The aim is to find, among 13 crystals that contain nickel, one with a longitudinal speed of sound of 5.68 km/s, within 0.10 km/s. Candidates are calculated one at a time with SevenNet-l3i5 in SevenNet.

Values of the volume per atom from earlier calculations are collected below for all candidates.

```json
[
  {"candidate": "ZrTiNi2O6 (R3)", "volume per atom (Å³)": 11.05},
  {"candidate": "YNiSb (half-Heusler)", "volume per atom (Å³)": 21.45},
  {"candidate": "NiPd (Imma)", "volume per atom (Å³)": 13.41},
  {"candidate": "Ni3Ag2AuSn2 (Pmm2)", "volume per atom (Å³)": 15.96},
  {"candidate": "Ni3Sn2Sb (P6/mmm)", "volume per atom (Å³)": 17.91},
  {"candidate": "Ni2PtSi4Ge (P2/m)", "volume per atom (Å³)": 14.63},
  {"candidate": "Al7Ni5Pt2 (P2/m)", "volume per atom (Å³)": 12.86},
  {"candidate": "NiCuAg2Sn4 (C2/m)", "volume per atom (Å³)": 21.30},
  {"candidate": "MnFeNi9Pt (P4mm)", "volume per atom (Å³)": 11.36},
  {"candidate": "Fe2CoNi (I4/mmm)", "volume per atom (Å³)": 10.90},
  {"candidate": "Al3NiCu (P3m1)", "volume per atom (Å³)": 14.35},
  {"candidate": "Y2NiPtSb2 (P-4m2)", "volume per atom (Å³)": 22.86},
  {"candidate": "NiCuAgPd (Cm)", "volume per atom (Å³)": 14.18}
]
```

In earlier results for crystals that contain nickel, crystals with a larger volume per atom mostly show a lower longitudinal speed of sound, and the candidates are chosen accordingly. First, Ni2PtSi4Ge is calculated, giving 5.27 km/s. Too low. Next comes Al7Ni5Pt2, whose volume per atom is smaller at 12.86 Å³, and it gives 5.07 km/s. Al7Ni5Pt2 moved the result away from the target. Volume per atom is evidently not the only factor, and the search continues. Since the result is too low, Fe2CoNi is chosen for its smaller volume per atom (10.90 Å³). It gives 5.73 km/s. This is within the tolerance of the target, so this crystal is the one sought.